The question is at which biaxial strain in its plane the minimum direct gap of Ga3TeSeS (single layer) reaches 1.59 eV, within 0.03 eV. We answer it with PBE calculations in GPAW. Structure relaxation was done first, with r2SCAN, and the values here build on those structures. Only 0, +0.75, +1.5 and +3 % are possible settings for a run here.

At 0 % the result is 1.86 eV.
The first run used an end of the available range and gave a value above the target. Only settings on one side remain, so +1.5 % is run next. It gives 1.58 eV.
That is inside the tolerance. No further runs are needed.